The task is to find the biaxial strain in the (001) plane at which WB (I4_1/amd) has a density of 16.39 g/cm³, to within 0.03 g/cm³. I use LDA in the unnamed plane-wave code for the runs. Runs are possible at -3, -2, -1 and 0 %, and at no settings outside this list.

I start at 0 %, which gives 16.03 g/cm³. At this point the result was too low. It is known that stretching a crystal usually lowers its density, so the next run used -1 % and gave 16.21 g/cm³.

A straight line through the last two runs reaches the target at about -2.0 %. The nearest available setting is -2 %, which gives 16.39 g/cm³. This result is close enough to the target of 16.39 g/cm³, and I end the search after three runs.